## Search over the strain along [110] under uniaxial stress for a specified uniaxial stress in Co3Ni3PtW (P-4m2)

At what strain along [110] under uniaxial stress does the uniaxial stress of Co3Ni3PtW (P-4m2) reach -2.328 GPa, to within 0.500 GPa? This is answered with a series of r2SCAN calculations in VASP. Calculations can be carried out only at -2, -1, +1 and +2 %, so any answer is restricted to these settings.

We start at +1 %, which gives 2.248 GPa. At this point the result is too high. It is known that more stretching needs more tensile stress, so the search moves to -1 %, obtaining -2.576 GPa. With this value inside the tolerance, the workflow finishes.